## The minimum direct gap as a search criterion across crystals with the zinc-blende structure

We look among 11 crystals with the zinc-blende structure for one with a minimum direct gap of 3.21 eV, within 0.07 eV. The minimum direct gap is calculated for one candidate at a time, with GFN1-xTB in tblite.

Earlier calculations provide the following values of mean nearest-neighbour distance.

```
candidate  mean nearest-neighbour distance (Å)
SiGe                                      2.47
CuCl                                      2.38
BAs                                       2.04
BP                                        1.98
AgI                                       2.86
CuBr                                      2.52
CuI                                       2.68
GeC                                       2.01
AgCl                                      2.62
AgBr                                      2.74
SiC                                       1.94
```

Earlier results for crystals with the zinc-blende structure show that a larger mean nearest-neighbour distance mostly goes with a smaller minimum direct gap. This guides the choice.

The first candidate is GeC. Its minimum direct gap comes out at 3.02 eV.

Below the target, the search moves to a smaller mean nearest-neighbour distance and takes SiC (1.94 Å). This gives 3.83 eV.

A straight line gives about 1.99 Å for the mean nearest-neighbour distance. Among the remaining crystals, BP (1.98 Å) is nearest. The result is 3.18 eV.

This is the crystal sought. In total, three runs were made.